# Searching crystals of space group P3m1 for a target longitudinal speed of sound

This search asks which of 13 crystals of space group P3m1 has a longitudinal speed of sound of 3.7 km/s to within 0.1 km/s. Candidates are calculated one by one with PET-OMAD-S, using UPET. Here are the mean nearest-neighbour distances of the candidates, from calculations done before.

<table>
<tr><th>candidate</th><th>mean nearest-neighbour distance (Å)</th></tr>
<tr><td>Nb3VSiC3</td><td>2.2094</td></tr>
<tr><td>AlGaIn2P4</td><td>2.4102</td></tr>
<tr><td>B3Sb2As</td><td>2.1686</td></tr>
<tr><td>HfMoCO</td><td>2.2018</td></tr>
<tr><td>MgCd3Se2S2</td><td>2.5418</td></tr>
<tr><td>Y2AlInN4</td><td>2.0839</td></tr>
<tr><td>Ge2SnSe2S</td><td>2.6904</td></tr>
<tr><td>HfNb2CN2</td><td>2.2053</td></tr>
<tr><td>Zr3Hf3Al6C10</td><td>2.1309</td></tr>
<tr><td>Si4GeC</td><td>2.1632</td></tr>
<tr><td>Si7Ge5</td><td>2.3828</td></tr>
<tr><td>Zr2Ta2CN</td><td>2.2028</td></tr>
<tr><td>Al3CuPt</td><td>2.4835</td></tr>
</table>

For crystals of space group P3m1, earlier results suggest that as the mean nearest-neighbour distance rises, the longitudinal speed of sound tends to fall. That helps in choosing which candidate to try.

For Si4GeC, the first candidate, the longitudinal speed of sound is 7.4 km/s. The result is above the target. Next is Ge2SnSe2S, with a larger mean nearest-neighbour distance of 2.6904 Å, which gives 3.8 km/s. This is the crystal we were after, which ends the search after two runs.